The question is at which biaxial strain in the (010) plane the mean nearest-neighbour distance of TaCo4Ni2Mo (Amm2) reaches 2.483 Å, within 0.001 Å. Calculations with PET-OMat-S in UPET answer it. Runs are available only at -0.8, 0, +0.8 and +1.6 %.

At +1.6 %, the first run gives 2.505 Å. The last result was too high. The next setting was chosen on the side indicated by a known effect. That effect is that stretching a crystal usually moves its atoms apart. With 0 %, the value is 2.494 Å.

The result is closer but not yet there. A run further on, at −0.8 %, gives 2.483 Å. No further runs are needed. The tolerance is met.